The question is which biaxial strain in the (11-20) plane brings the density of WSi2 (P6_222) to 10.17 g/cm³, with a tolerance of 0.03 g/cm³. It is answered with PET-MAD-S 1.6 calculations in UPET. No runs can be made at settings other than -2, -1, 0, +1 and +2 %.

Starting at −2 %, the result is 10.33 g/cm³.

The value so far is too high. Since stretching a crystal usually lowers its density, the next setting is 0 %, which gives 10.02 g/cm³.

The last two runs define a straight line that meets the target at about −1.0 %. Running at the nearest available setting, −1 %, gives 10.18 g/cm³.

With this result the target of 10.17 g/cm³ is met within the tolerance, after three runs in total.

All runs are summarised below in order of execution.

| strain (%) | density (g/cm³) |
|---|---|
| −2 | 10.33 |
| 0 | 10.02 |
| −1 | 10.18 |